Screening crystals that contain nitrogen for a target electron–phonon coupling constant

We look among 11 crystals that contain nitrogen for one with an electron–phonon coupling constant of 0.51, within 0.02. The electron–phonon coupling constant is calculated for one candidate at a time, with r2SCAN in the unnamed code. The Drude plasma energy of the candidates, from earlier calculations, is listed below.

```
candidate	Drude plasma energy (eV)
TiN (rock salt)	7.9
TaVN (P3m1)	5.3
NbVN2 (P-6m2)	2.9
ZrTiCN (R3m)	6.1
VWN (R3m)	4.0
HfTiCN (P4/mmm)	6.0
HfTiN2 (R-3m)	7.1
ZrNbCN (P3m1)	3.3
Ta2WCN2 (Pm)	3.3
Zr2HfN3 (P-3m1)	8.2
Ti2AlN (R3m)	3.9
```

This trend holds for crystals that contain nitrogen in earlier results: a higher Drude plasma energy mostly means a larger electron–phonon coupling constant. It guides the next choice.

A first calculation, for NbVN2, gives 0.20.

Below the target, the search moves to a higher Drude plasma energy and takes TaVN (5.3 eV). This gives 0.46.

A linear estimate from the last two results points to a Drude plasma energy near 5.8 eV. The closest remaining candidate is HfTiCN (6.0 eV). Its result is 0.52.

HfTiCN gives 0.52 and so meets the target of 0.51 after three runs.